# Search among crystals of space group R-3m that contain oxygen for a given volume per atom

Which of the 15 crystals of space group R-3m that contain oxygen reaches a volume per atom of 9.9 Å³, within 0.3 Å³? To answer this, SevenNet-0 calculations in SevenNet are run for one candidate at a time.

Already known for all candidates, the mean atomic mass is listed below.

\begin{tabular}{lr}
\hline
candidate & mean atomic mass (u) \\
\hline
GaCuO2 & 41.32 \\
InAgO2 & 63.67 \\
YAuO2 & 79.47 \\
AlInCu2O4 & 41.61 \\
Zr4HfC2O3 & 61.54 \\
MgZnO2 & 30.42 \\
KBiO2 & 70.02 \\
ScZn2Al3O8 & 27.48 \\
GaAgO2 & 52.40 \\
K2ZnS2O6 & 27.61 \\
AlAgO2 & 41.71 \\
Sr2Ir3O8 & 67.68 \\
MgGeO2 & 32.23 \\
LiGaO2 & 27.17 \\
Zr3Hf2O10 & 52.71 \\
\hline
\end{tabular}

The choice draws on earlier results for crystals of space group R-3m that contain oxygen: those with a higher mean atomic mass mostly show a larger volume per atom.

1. A first calculation, for GaAgO2, yields a volume per atom of 12.6 Å³.
2. The value lies above the target, so the search turns to a lower mean atomic mass and takes MgGeO2, at 32.23 u. This gives 11.1 Å³.
3. With the result too high, LiGaO2 is chosen for its lower mean atomic mass of 27.17 u. It yields 9.2 Å³.
4. Linear estimation from the last two results suggests a mean atomic mass of about 29.03 u. With 30.42 u, MgZnO2 is the nearest candidate left. It yields 9.9 Å³.

With this result, the crystal sought has been found.